Crystals of two elements with a target density: a computational search

To identify which of 13 crystals of two elements has a density of 3.87 g/cm³ within 0.30 g/cm³, we compute the density of individual candidates sequentially with revPBE in GPAW 26.7.0. Known values of mean atomic mass for the candidates are given below.

```
candidate    structure  mean atomic mass (u)
AgCl         CsCl type                 71.66
AlN          rock salt                 20.49
InPd         CsCl type                110.62
AlAs       zinc blende                 50.95
CuI        zinc blende                 95.22
HfC          rock salt                 95.25
KBr          rock salt                 59.50
MoP            WC type                 63.46
NaCl         CsCl type                 29.22
BeTe       zinc blende                 68.31
ScGe              Cmcm                 58.79
RhO2          fluorite                 44.97
CdSe       zinc blende                 95.69
```

Among crystals of two elements, previous calculations indicate that a higher mean atomic mass generally accompanies a higher density, and the selection is made accordingly. The initial candidate, CuI, returns a density of 5.36 g/cm³. This result is too high, so a crystal with a lower mean atomic mass is chosen next: BeTe, with a mean atomic mass of 68.31 u. It gives 4.86 g/cm³. The result being too high, the search proceeds to ScGe, whose mean atomic mass of 58.79 u is lower. It returns 4.96 g/cm³. The result for ScGe moved away from the target, contrary to the rule of thumb, indicating that the mean atomic mass is not the only factor. The search continues. With the result too high, RhO2 is selected for its lower mean atomic mass (44.97 u). Its calculated value is 7.34 g/cm³. For RhO2, the value departed from the target against expectation, so the mean atomic mass alone does not determine the outcome. The search proceeds nonetheless. With the result too high, AlN is selected for its lower mean atomic mass (20.49 u). Its calculated value is 3.97 g/cm³. This identifies the crystal sought, and no further candidates need to be examined.